Crystals of space group Cm: picking a crystal by its formation energy

Among 10 crystals of space group Cm, you look for a formation energy of -1.04 eV/atom, with a tolerance of 0.08 eV/atom. The calculations run one by one in SevenNet with SevenNet-l3i5. You start from the known mean atomic masses of the candidates, listed below.

```
candidate       mean atomic mass (u)
MgZn2CdTe4                      97.2
Al3Ga2CuO8                      29.4
Sc4Al3GaIn2N10                  35.0
Ga4InSb5                       100.3
YAlGa4N6                        39.9
Mg2TiSiO6                       22.1
GaIn5Sb2As3P                    95.3
ScB3N4                          16.7
Cd6Te3Se2S                     103.9
AlGa5PN5                        39.7
```

We pick candidates with a simple rule that holds for crystals of space group Cm: a higher mean atomic mass usually comes with a higher formation energy.

First you compute Mg2TiSiO6 and get -2.80 eV/atom.

That is too low, so the next candidate has a higher mean atomic mass: GaIn5Sb2As3P, with 95.3 u. It gives -0.21 eV/atom.

The value is too high. Next is AlGa5PN5, whose mean atomic mass of 39.7 u is lower, and the result is -0.46 eV/atom.

The result lies above the target. You move to a lower mean atomic mass and pick Al3Ga2CuO8 (29.4 u), which yields -2.21 eV/atom.

A linear estimate from the last two results points to a mean atomic mass near 36.3 u. The closest remaining candidate is Sc4Al3GaIn2N10 (35.0 u), which yields -1.02 eV/atom.

That matches the target of -1.04 eV/atom, and the search ends after five runs.